The aim of this part was to find the share of Se replaced by Te at which the electron affinity of HfSeS (single layer) reached 5.007 eV, within 0.010 eV. To answer this, calculations were run with PBEsol in VASP. Calculations could be done only for the settings 0, 33.3, 50, 83.3 and 100 %, and no values between or beyond these were available.

At 0 %, the first calculation gave 5.101 eV.

The value from the first run was too high, and that run had been made at one end of the range of settings. This left only settings on one side, and of these 33.3 % was run next, giving 5.081 eV.

The direction was right but the step was too small. A run further on, at 50 %, gave 5.034 eV.

The last step had not gone far enough, although the direction was correct. The next run, at 83.3 %, gave 4.986 eV.

The search ended without a suitable setting. The target of 5.007 eV lay between the results for 50 % and 83.3 %, which are neighbouring settings, but neither result was within the tolerance. The closer one was 83.3 %, with 4.986 eV, and a straight line between the two results reached the target at about 69 %.